I ask which of 10 crystals of space group R3 has a formation energy of −1.89 eV/atom, within 0.09 eV/atom, and calculate the formation energy for one candidate at a time with PBE in CP2K 2026.2.

Known beforehand is the mean atomic mass of each candidate. It is listed here.

| candidate | mean atomic mass (u) |
|---|---|
| Na3VH6O7 | 14.0 |
| Li2TaSbO6 | 41.3 |
| Ru4SiSn3 | 98.6 |
| Zr3Nb3SnSb | 99.1 |
| Pt4SiGe3 | 128.3 |
| Li2TaPO6 | 32.2 |
| LaLuYScO6 | 54.4 |
| Al6SbAs4P | 51.2 |
| Zn4Ni3Pt | 79.1 |
| Ga6SbAs4P | 72.6 |

Among crystals of space group R3, a higher mean atomic mass has mostly gone with a higher formation energy in earlier results. I let this guide which candidate to try. For Ru4SiSn3, the first candidate, the result is 0.01 eV/atom. Too high. I therefore pick Li2TaSbO6, whose mean atomic mass is lower at 41.3 u, and obtain −2.09 eV/atom. On a straight line through the last two results the target lies at a mean atomic mass of about 46.8 u, so I go to Al6SbAs4P, which comes nearest among the rest at 51.2 u. It yields −0.43 eV/atom. After three runs, I have not found a suitable crystal. The results and the search rule place the mean atomic mass of the wanted crystal between 41.3 u and 51.2 u, and no candidate left untried lies in that interval. The nearest value I obtained was −2.09 eV/atom, for Li2TaSbO6.